Which of 16 films that contain phosphorus has an electron affinity of 4.41 eV, within 0.06 eV? Candidates are calculated one by one with PBEsol in VASP 6.6.1.

Earlier calculations supply band gap for all candidates, listed below.

```
candidate         crystal structure                     film  band gap (eV)
Ga2In2As3P(010)                  Cm                    8.2 Å           1.10
BaPCl(010)                       Cc                    4.7 Å           1.16
ZnGeP2(110)                   I-42d                    7.7 Å           0.59
In3SbAsP(010)                  Imm2                    8.7 Å           0.64
AlGa2P3(11-20)                 P3m1                    3.9 Å           1.89
B3P2N(100)                     Imm2                    6.0 Å           0.84
Mg3P2(11-20)                  P-3m1                   12.4 Å           0.92
Al2InP3(010)                   Imm2                   11.9 Å           1.03
CdGeP2(110)                   I-42d                    4.0 Å           1.23
Na3PTeS3(001)                     –  14 Å, Te at the surface           1.65
NiP2(001)                      Pa-3                    5.4 Å           0.18
B5Sb2AsP2(11-20)                R3m                    3.4 Å           1.19
AlB2PN2(100)                   Imm2                    5.3 Å           0.25
In5Sb2P3(110)                     –  10 Å, Sb at the surface           0.24
Ga3Sb2P(11-20)                 P3m1                    4.2 Å           1.22
AlGa2As2P(100)                I-4m2                    5.9 Å           0.18
```

The choice follows a trend seen before in films that contain phosphorus. A larger band gap there mostly means a smaller electron affinity.

The first crystal calculated is Na3PTeS3(001), with an electron affinity of 3.98 eV. Result too low. Next candidate CdGeP2(110), band gap 1.23 eV, smaller than before. Result 4.42 eV. Result for CdGeP2(110), 4.42 eV, satisfies the target of 4.41 eV after two runs.